At which share of Na replaced by Ag does the volume per atom of NaLiS (half-Heusler) reach 19.162 Å³? A deviation of 0.090 Å³ is allowed. The runs use SevenNet-0 in SevenNet. The settings at which a calculation may be performed are restricted to 0, 25, 50, 75 and 100 %.

At 0 %, the first run yields 20.186 Å³. The first value was too high. It came from a setting at the end of the range. Every other setting lies on the same side. We try 25 % and get 19.593 Å³. Draw a straight line through the last two results. It meets the target near 43 %. The closest setting is 50 %, which gives 19.150 Å³. The value is close enough to the target. No further runs are needed.